To find which of 14 crystals that contain barium reaches a band gap of 1.7 eV within 0.1 eV, the band gap is calculated for one candidate after another with PBEsol in GPAW. Structure relaxation was done separately, with PBE, before these calculations. The mean atomic mass of each candidate is already known and is listed below.

\begin{tabular}{lr}
\hline
candidate & mean atomic mass (u) \\
\hline
BaTiSO2 (Pm) & 49.85 \\
Ba2TiO4 (I4/mmm) & 55.22 \\
BaAg2O2 (P-3m1) & 77.01 \\
BaFeAgAs2 (I-4m2) & 90.18 \\
Ba6SiTeN2 (P-6m2) & 100.77 \\
BaSr3S4 (Pm-3m) & 66.05 \\
BaMg2Sb2 (P-3m1) & 85.89 \\
BaWO4 (I4\_1/a) & 64.19 \\
Ba2ZrHfO6 (P4/mmm) & 64.04 \\
BaTiAl2O6 (R-3) & 33.52 \\
BaNiCuSb2 (I-4m2) & 100.62 \\
BaSrHfTiO6 (I-4) & 54.73 \\
BaSrZrSnO6 (I-4) & 53.09 \\
Ba2TaRuO6 (P4/mmm) & 65.27 \\
\hline
\end{tabular}

The choice follows a trend seen in earlier results for crystals that contain barium: where the mean atomic mass is higher, the band gap is mostly smaller.

The first candidate is BaFeAgAs2, with a calculated band gap of 0.0 eV.

This is too low, so the next candidate has a lower mean atomic mass: Ba2TaRuO6, with 65.27 u. It gives 0.0 eV.

Too low. The next choice is BaTiSO2, whose mean atomic mass is lower at 49.85 u. It yields 1.7 eV.

This is the crystal sought, and the search ends.